# Finding the strain along [010] under uniaxial stress that gives FeCoB2 (Pmn2_1) a chosen volume per atom

At which strain along [010] under uniaxial stress does the volume per atom of FeCoB2 (Pmn2_1) reach 7.909 Å³, within 0.007 Å³? Calculations with CHGNet 0.3.0 in the chgnet package answer this. Runs can be made at -3, -1.5, 0, +1.5 and +3 % only.

At 0 %, the first result is 7.873 Å³. So far the value was too low. The search moved to +1.5 % because stretching a crystal usually gives it more volume. This run gave 7.906 Å³. The result lies within the tolerance. No further runs were needed.